## Searching films with (010) faces for a given ionisation energy

The candidates are 8 films with (010) faces. The goal is an ionisation energy of 7.7 eV, within 0.1 eV. Each candidate is calculated separately with r2SCAN in the unnamed code. PBEsol was used for an earlier relaxation of the crystal structures. For each candidate, the band gap is already known from earlier calculations. The table shows these values.

```
candidate          crystal structure    film  band gap (eV)
HfTiO4(010)                       Pc   9.9 Å            3.5
LiTa2AgTe6(010)                 C2/m   7.3 Å            0.2
ZnCd3HgTe5(010)                   Cm   9.1 Å            1.7
Si4Ge3SnC2(010)                   Cm   3.6 Å            1.0
Al2GaBSb2As2(010)                 Cm  10.0 Å            0.9
ZrTiPb2O6(010)                  Amm2   4.0 Å            1.7
AlIn2Cu3O6(010)                 C2/m  14.2 Å            0.5
PdSeS(010)                    Pca2_1   5.7 Å            1.0
```

Earlier results for films with (010) faces show that those with a larger band gap mostly have a higher ionisation energy. This guides the choice of candidates.

The first candidate is Al2GaBSb2As2(010). Its ionisation energy comes out as 5.3 eV.

The result lies below the target. The search moves to a larger band gap. The next candidate is HfTiO4(010), with 3.5 eV. It yields 7.6 eV.

The target of 7.7 eV is met by this crystal. The search stops after two runs.